## Searching crystals of space group P-3m1 for a target linear thermal expansion coefficient at 300 K

Which of 11 crystals of space group P-3m1 has a linear thermal expansion coefficient at 300 K of 11.0 ×10⁻⁶/K, within 0.3 ×10⁻⁶/K? The linear thermal expansion coefficient at 300 K is calculated with PET-OMAD-S in UPET 0.3.1, one candidate at a time. The bulk modulus of each candidate is known from earlier calculations:

| candidate | bulk modulus (GPa) |
|---|---|
| SrAl2Si2 | 57.5 |
| Ga3Pt2 | 138.7 |
| Ti3RuOs2 | 224.3 |
| Hf2TaC2N | 262.7 |
| Sc2AlN3 | 221.3 |
| Zr2TaC2N | 252.3 |
| IrRu | 347.6 |
| SnPb2SeS2 | 53.3 |
| Ga3NiRu2 | 196.2 |
| Hf2TaC3 | 255.2 |
| BaCd2Sb2 | 39.8 |

To choose among the candidates, we use what earlier results show for crystals of space group P-3m1: a higher bulk modulus mostly comes with a smaller linear thermal expansion coefficient at 300 K. The first candidate is Hf2TaC3, with a linear thermal expansion coefficient at 300 K of 5.8 ×10⁻⁶/K. Since the value lies below the target, we take Ga3Pt2, whose bulk modulus is lower at 138.7 GPa. Its result is 12.3 ×10⁻⁶/K. A straight line through the last two results puts the target at a bulk modulus of about 162.0 GPa. Of the crystals left, Ga3NiRu2 comes nearest, at 196.2 GPa, and gives 11.0 ×10⁻⁶/K. So this crystal meets the target 11.0 ×10⁻⁶/K, and no further candidates need to be checked.